### Searching crystals of space group P4mm that contain germanium for a wanted electron–phonon coupling constant

The task is to find which of 10 crystals of space group P4mm that contain germanium has an electron–phonon coupling constant of 0.178, within 0.008. For this, the electron–phonon coupling constant of one candidate after another is calculated with PBEsol, using the unnamed plane-wave code.

The Drude plasma energy of each candidate is known from earlier calculations and is listed in the following table.

| candidate | Drude plasma energy (eV) |
|---|---|
| Ni2Pd2SiGe | 3.47 |
| TaWSi2Ge2 | 3.88 |
| VWSi3Ge | 3.34 |
| HfTaV2Ge2 | 3.60 |
| TiTaV2Ge2 | 3.70 |
| ZrTaV2Ge2 | 3.63 |
| WMoSi2Ge2 | 2.51 |
| TiMoGe2 | 5.06 |
| Pt2SiGe | 4.57 |
| NbWSi3Ge | 3.66 |

The choice of candidates can be guided by earlier results for crystals of space group P4mm that contain germanium. In those, the electron–phonon coupling constant was mostly larger when the Drude plasma energy was higher.

1. A value of 0.314 is obtained for HfTaV2Ge2, the first candidate.
2. The value is too high. The next candidate is therefore WMoSi2Ge2, whose Drude plasma energy of 2.51 eV is lower, and 0.105 is found for it.
3. This result is too low, so a crystal with a higher Drude plasma energy is chosen next: VWSi3Ge, whose Drude plasma energy is 3.34 eV. It gives 0.176.

The crystal that was sought has thus been found.